# Screening crystals of space group P6_3/mmc for a target volume per atom

Among 12 crystals of space group P6_3/mmc, I look for one whose volume per atom is 21.81 Å³ within 0.50 Å³. Each candidate gets its own PET-OMat-S calculation in UPET. For every candidate, the mean atomic mass is known in advance and given below.

```
candidate  mean atomic mass (u)
NiAs                       66.8
Ti3Bi                      88.1
LaAl3C3                    36.6
CsMgI3                    107.6
TaCr2                      95.0
MnBe2                      24.3
ZrCuPb                    120.7
CaGa2                      59.8
CuMoN2                     46.9
ReB2                       69.3
NaNbO2                     37.0
BaVS3                      56.9
```

I choose the next candidate using a trend seen earlier for crystals of space group P6_3/mmc: where the mean atomic mass is higher, the volume per atom is mostly larger as well.

My first run is for CsMgI3, and the result is 43.65 Å³.

Too high, so I move to a lower mean atomic mass and pick NaNbO2 (37.0 u). The result is 11.48 Å³.

A linear estimate from the last two results gives a mean atomic mass of roughly 59.7 u. The closest remaining candidate is CaGa2 (59.8 u), which yields 21.57 Å³.

The result lies within the tolerance, so this crystal is the one sought.